Our task concerns Si5GeN8 (R-3m). We look for the pressure at which its band gap is 2.47 eV, within 0.01 eV. The calculations use PBE and run in VASP. Keep in mind that only a few settings are available. They are 0, 1.5, 3 and 6 GPa.

Let us start with 1.5 GPa. The result is 2.41 eV. We are too low. A single run cannot show the right direction. The second run, at 3 GPa, gives 2.43 eV. Draw a straight line through the last two runs. It reaches the target at about 6.0 GPa. The nearest available setting is 6 GPa, which gives 2.48 eV. We have hit the target within the tolerance. The search is over.